One at a time, 14 crystals of space group Pm are examined with PET-OMat-S in UPET to find a crystal whose transverse speed of sound comes to 1.851 km/s, within 0.090 km/s. Earlier calculations provide the volume per atom of each candidate, as listed below.

| candidate | volume per atom (Å³) |
|---|---|
| FeNiP | 11.033 |
| ZrHfNbNiSi4 | 15.732 |
| ZrCu2PbS4 | 20.337 |
| Co3Mo3Si2Ge2 | 14.136 |
| Co2Pt2Si3Ge | 13.845 |
| Cs4SnPb3I12 | 48.196 |
| Hf2SiGeO8 | 10.771 |
| Mn3PdIrMo3 | 13.606 |
| Y2Sc3In3N8 | 12.929 |
| Cu3AgP4Se4 | 20.651 |
| Sc2Ga3InN6 | 10.946 |
| ScIn3N4 | 15.716 |
| ZrIrMo2Si4 | 14.997 |
| Zn5HgTe6 | 30.693 |

The choice of candidates is guided by a trend seen in earlier results for crystals of space group Pm, in which a larger volume per atom is mostly accompanied by a lower transverse speed of sound.

Calculated first, FeNiP has a transverse speed of sound of 3.281 km/s. The result exceeds the target, and the search turns to a larger volume per atom. The choice is Zn5HgTe6, at 30.693 Å³, which yields 1.790 km/s. This is the crystal the search was meant to find, and it took two runs to reach it.